Which of the point defects in crystals that contain gallium has the wanted change in volume per atom

This search goes through 8 point defects in crystals that contain gallium to find one with a change in volume per atom of -2.3 % within 0.2 %. Candidates are calculated one by one using PBE+D3(BJ) in CP2K 2026.2.

For each candidate, the distance to the site's neighbours is known from previous calculations:

| candidate | crystal structure | defect | mean distance to neighbours (Å) |
|---|---|---|---|
| GaAlAs2 | P-4m2 | Sn-doped, cell of 32 atoms | 2.6700 |
| Ga4SbAs3 | P-43m | 8.33% S | 2.4951 |
| AlGa2InSb4 | P3m1 | Ge-doped, cell of 32 atoms | 2.4929 |
| Al2GaSb3 | P3m1 | Si-doped, cell of 24 atoms | 2.4415 |
| Al2GaSb2As | P3m1 | Se-doped, cell of 24 atoms | 2.5988 |
| K3GaO3 | C2/m | Rb-doped, cell of 28 atoms | 2.8668 |
| Ga3Sb2As | Imm2 | Zn-doped, cell of 30 atoms | 2.5575 |
| Ga2AsN | P-4m2 | Sb-doped, cell of 32 atoms | 2.6553 |

Within point defects in crystals that contain gallium, earlier results link the two properties. Crystals with a larger distance to the site's neighbours mostly have a larger change in volume per atom, and we pick the next candidate with this in mind.

The first candidate is Zn-doped Ga3Sb2As, and its change in volume per atom comes out as -0.6 %.

Too high. We pick Ge-doped AlGa2InSb4, whose distance to the site's neighbours is smaller at 2.4929 Å, and obtain -1.7 %.

Fitting a straight line to the last two results gives a distance to the site's neighbours of about 2.4577 Å. The best match left is Si-doped Al2GaSb3 (2.4415 Å), which comes out at -2.3 %.

Its value is close enough to -2.3 %, which makes it the crystal we wanted. The search took three runs.